### Crystals of space group R32: screening for a target formation energy

Of 11 crystals of space group R32, the one whose formation energy equals -3.60 eV/atom to within 0.10 eV/atom is to be identified. Calculations are done singly, with r2SCAN using VASP 6.6.1.

The mean nearest-neighbour distance of each candidate is known from earlier calculations and is listed below.

| candidate | mean nearest-neighbour distance (Å) |
|---|---|
| Cr3Mo3Ge2 | 2.44 |
| Cr3Mo3Sn2 | 2.53 |
| Cr3Mo3Si2 | 2.41 |
| LaYAl2O6 | 1.99 |
| W3PN2 | 2.19 |
| SrHfAl2O6 | 1.95 |
| LaYSc2O6 | 2.12 |
| In5Au6Bi | 2.81 |
| Mg3Zn3Se4O2 | 2.27 |
| ZnIn5 | 3.23 |
| HfAl2PbO6 | 1.97 |

Among crystals of space group R32, a larger mean nearest-neighbour distance has in earlier results mostly gone with a higher formation energy, and the selection is made accordingly. First, In5Au6Bi was calculated, giving -0.24 eV/atom. Too high. Following the rule of thumb, LaYAl2O6 was chosen next for its smaller mean nearest-neighbour distance of 1.99 Å, and it gave -3.66 eV/atom. This identifies the crystal in question, and no further candidates were examined.